Calculations with r2SCAN+rVV10, run in the unnamed plane-wave code, are used to find the thickness of a film with (110) faces that gives YPO4 (I4_1/amd) a band gap of 5.026 eV within 0.020 eV. Only the settings 4.9, 7.3, 9.7 and 12.2 Å are available for runs.

The search begins at 7.3 Å, with a result of 5.243 eV.

The value is too high, but a single run does not indicate the direction. A second run at 12.2 Å gives 5.442 eV.

Going the other way, to 4.9 Å, gives 5.029 eV.

This value meets the tolerance, and no further runs are needed.